Question: which of these 13 crystals of space group Fm-3m reaches a band gap of 3.493 eV, within 0.100 eV? I answer it by calculating candidates one by one with PBEsol in GPAW. Earlier calculations give the formation energy of each candidate, as listed below.

| candidate | formation energy (eV/atom) |
|---|---|
| Rb2KAsF6 | -2.511 |
| CaMnF6 | -2.933 |
| FeCo8Se8 | -0.308 |
| CaMoPb2O6 | -1.837 |
| ZrHfSn2O6 | -2.403 |
| CaLaCo2O6 | -2.037 |
| K2CuWF6 | -2.027 |
| Ba2CdOsC6 | 1.713 |
| K2TlWF6 | -2.042 |
| Cs2CdPbCl6 | -1.558 |
| K2AgWI6 | -0.606 |
| Ca6TiO8 | -3.085 |
| FeCo8S8 | -0.601 |

In earlier results for crystals of space group Fm-3m, the band gap is mostly smaller when the formation energy is higher. This tells me which candidate to try. For CaMoPb2O6, my first candidate, I obtain 1.698 eV. Too low. I move to a lower formation energy and choose Ca6TiO8 (-3.085 eV/atom), which gives 3.526 eV. That matches the target of 3.493 eV within the tolerance, so I stop here.